# Matching a set band gap within crystals that contain copper

Among 9 crystals that contain copper, one with a band gap within 0.1 eV of 2.0 eV is sought. Calculations with PBE+U in SIESTA 5.4.2 are run for one candidate at a time. Before these calculations, the crystal structures had been relaxed with r2SCAN.

Known values of mean atomic mass for all candidates are listed here.

```
candidate           mean atomic mass (u)
LaCuS2 (R-3m)                         67
GaInCu2O4 (P2/m)                      47
BaCaCu4O4 (I-4m2)                     50
ScInCu2O4 (P2/m)                      44
CaCu2O2 (I4_1/amd)                    40
AlInCu2O4 (P2/m)                      42
BaCu2O2 (I4_1/amd)                    59
LaCuSe2 (R-3m)                        90
LaCuO2 (R-3m)                         59
```

Guided by earlier results for crystals that contain copper, the search assumes that a higher mean atomic mass mostly means a larger band gap.

1. Starting with LaCuO2, the calculation gives 3.1 eV.
2. The result exceeds the target. Moving to a lower mean atomic mass, the next candidate is CaCu2O2 (40 u), which gives 2.0 eV.

This is the crystal that was looked for, so the search ends here.